We seek the pressure at which ZnCdSeS (Pmm2) has a volume per atom of 23.147 Å³, to within 0.030 Å³. The answer comes from PBEsol calculations run in VASP 6.6.1. Runs can be carried out at 0, 0.5, 1 and 1.5 GPa, and at no other setting.

A first run at 0 GPa gives 23.479 Å³. So far the value is too high. The relevant fact is that pressure lowers the volume per atom. Accordingly, 0.5 GPa is tried next. Its result is 23.298 Å³. A linear estimate from the last two results points to about 0.92 GPa. The closest setting that can be used is 1 GPa. It yields 23.128 Å³. This lies within the tolerance of the target, and the search ends.

The table below lists all runs described above. They appear in the order in which they were made.

```
pressure (GPa)  volume per atom (Å³)
0                             23.479
0.5                           23.298
1                             23.128
```